Among 11 crystals of space group R3m, we looked for a crystal whose effective electron mass came to 0.231 mₑ, to within 0.020 mₑ, running PBE in CP2K 2026.2 for one candidate at a time. Earlier calculations had already given us the band gap of all the candidates. They are listed here.

```
candidate,band gap (eV)
CaSnS3,0.33
Al5BiSb4,0.77
Al4Ga3As3P4,1.14
Zn2Cd2HgS5,0.58
AgNO3,1.71
AlGa2In2P5,0.81
ScAl2In2N5,1.18
ScAlBi2,0.37
ScAl2Ga2N5,2.40
Na2ZrAlBO6,2.97
Al4As3P,1.55
```

Earlier results for crystals of space group R3m showed that those with a larger band gap mostly had a larger effective electron mass. We used that to guide the choice. The search began with Na2ZrAlBO6, at 0.490 mₑ. The value was too high. Next came ScAl2Ga2N5, a crystal with a smaller band gap (2.40 eV), and it gave 0.231 mₑ. So ScAl2Ga2N5 met the target, at 0.231 mₑ.